Using GPAW 26.7.0 with PBE+D3(BJ), runs at several settings were made to find the share of Te replaced by S at which the lattice parameter a of Sb4Te3Se3 (P2/m) is 7.10 Å, within 0.02 Å. Only the settings 0, 33.3, 66.7 and 100 % were available for the runs.

The search begins at 33.3 %, where the result is 7.05 Å. As the value so far is too low and one run gives no direction, a second calculation at 100 % was carried out, with the result 6.84 Å.

Since the last change moved the value away from the target, I went to the other side instead, to 0 %, where the result is 7.17 Å. Neither 0 % nor 33.3 % meets the tolerance, although the target of 7.10 Å lies between their results and the two settings are neighbours. The closest result is 7.05 Å, from 33.3 %. Drawing a straight line between both results gives about 19 % for the target.